## Matching a required band gap within crystals that contain aluminium

Sought: one of 12 crystals that contain aluminium with a band gap of 4.3 eV, within 0.1 eV. Candidates are calculated one at a time with PBE in CP2K 2026.2. The structures used here were relaxed with r2SCAN in advance.

Each candidate is listed with its known mean atomic mass:

| candidate | mean atomic mass (u) |
|---|---|
| Hf2Ti2AlN3 (P6_3/mmc) | 65 |
| Al5InSbAs3P2 (Cm) | 55 |
| AlGaIn4N6 (Cm) | 53 |
| Al2O3 (R3m) | 20 |
| YAlO3 (P6_3/mmc) | 33 |
| Al10CuMo (R-3) | 36 |
| BaTiAl2O6 (P4/mmm) | 34 |
| CaAl2C2 (P-3m1) | 24 |
| Al2Mo (P6/mmm) | 50 |
| NaAlAg3 (P6/mmm) | 75 |
| ZrAl2PbO6 (I-42m) | 45 |
| YAl5N6 (C2/m) | 26 |

For crystals that contain aluminium, earlier results link a higher mean atomic mass to a smaller band gap in most cases. The choice follows this rule.

The search starts with YAlO3, which gives 3.7 eV.

The value lies below the target, so YAl5N6 is chosen for its lower mean atomic mass, 26 u. It yields 1.9 eV.

Contrary to the rule of thumb, the result for YAl5N6 moved away from the target, which shows that mean atomic mass is not all that counts. Since the value is below the target, I choose Al2O3, whose mean atomic mass is lower at 20 u. Its result is 4.3 eV.

The result is within the tolerance. This crystal is the one sought, found after three runs.